My aim was to find a crystal among 9 crystals that contain nitrogen with a Young's modulus of 218.54 GPa, allowing a deviation of 6.00 GPa. Each candidate was calculated separately with PET-OMat-S in UPET 0.3.1. The following table shows the volume per atom of the candidates, as known from earlier calculations.

| candidate | structure | volume per atom (Å³) |
|---|---|---|
| Zr3Hf2TiC2N4 | Amm2 | 11.93 |
| ZrHf6TiN8 | Fm-3m | 11.48 |
| ScGa5N6 | P-4m2 | 12.23 |
| Ta4CrRu3N4 | I4mm | 11.98 |
| Zr2HfN3 | I4/mmm | 11.98 |
| Al5AsP3N | Cm | 18.78 |
| Zr3Hf3C2N2 | R3 | 14.68 |
| Sc7InN8 | C2/m | 11.71 |
| YScGaInN4 | P2/m | 12.48 |

Since earlier results for crystals that contain nitrogen show that a larger volume per atom mostly means a lower Young's modulus, I used the volume per atom to decide where to look next.

The search started with Sc7InN8, whose Young's modulus turned out to be 327.69 GPa. To bring the result down, I went to Zr3Hf3C2N2, which has a larger volume per atom (14.68 Å³). Its result was 259.43 GPa. Since the result was above the target, I moved to a larger volume per atom and tried Al5AsP3N (18.78 Å³), which gave 120.75 GPa. In the end, the search gave no crystal in the range I needed. My results and the search rule placed the wanted volume per atom between 14.68 Å³ and 18.78 Å³, and none of the candidates still open to me has a value there. The nearest result I obtained belongs to Zr3Hf3C2N2, with 259.43 GPa.